Here we have 12 crystals of space group Cmm2. We want one whose effective hole mass is 0.265 mₑ, give or take 0.060 mₑ. The runs use PBEsol in VASP, one candidate at a time. Below is the band gap of each candidate, as found in earlier calculations.

| candidate | band gap (eV) |
|---|---|
| Zr2GeSnO8 | 2.49 |
| ZnIn2Se2S2 | 0.97 |
| TaAu3Te2Se2 | 0.65 |
| Hf2GeSnO8 | 2.48 |
| Ba2TeS5 | 0.97 |
| Ti2GeSnO8 | 1.57 |
| Mg5Cd3S8 | 2.23 |
| Ti2SnPb3O9 | 2.18 |
| HfGe2SnO8 | 1.79 |
| ZrSiSn2O8 | 1.98 |
| Zr2SnPbO8 | 1.39 |
| Sc3In5N8 | 0.92 |

Earlier results for crystals of space group Cmm2 show a pattern. Those with a larger band gap mostly have a larger effective hole mass. We use this to choose the next candidate.

The first candidate is Ti2GeSnO8. Its effective hole mass comes out as 1.626 mₑ. The result is too high. A crystal with a smaller band gap should help. We choose TaAu3Te2Se2, at 0.65 eV, and get 0.295 mₑ. The result is close enough to 0.265 mₑ, and the search stops here.